The aim is to find the strain along [001] under uniaxial stress at which the mean nearest-neighbour distance of TaAl3 (I4/mmm) reaches 2.7535 Å, within 0.0020 Å. This is determined with EAM calculations in LAMMPS. Runs are available at -2, -1, 0, +1 and +2 % and at no intermediate or further settings.

A first run at 0 % results in 2.7339 Å. This is too low. Since one run does not show which direction to go, a second run is made at −1 %. It gives 2.7433 Å. The straight line through the two most recent results crosses the target at about −2.1 %. At −2 %, the nearest setting available, the result is 2.7532 Å. This meets the target within the tolerance. The search stops here, with three runs made in total.